Finding the strain along the line at right angles to a shortest lattice vector under uniaxial stress that gives a target band gap for W2MoSe3S3 (single layer)

For W2MoSe3S3 (single layer), I searched for the strain along the line at right angles to a shortest lattice vector under uniaxial stress that gives a band gap of 1.71 eV within 0.01 eV, using GFN1-xTB in tblite 0.8.0. Only -1.2, 0, +1.2 and +2.4 % can be run, and nothing in between.

A first run at -1.2 % yields 1.93 eV.

Too high at the extreme setting means the remaining settings are all on one side. The next run uses +1.2 % and returns 1.79 eV.

Fitting a line through the last two results puts the target near +2.6 %. I ran the nearest setting, +2.4 %: 1.71 eV.

That is within the tolerance of the target, so the search stops here after three runs.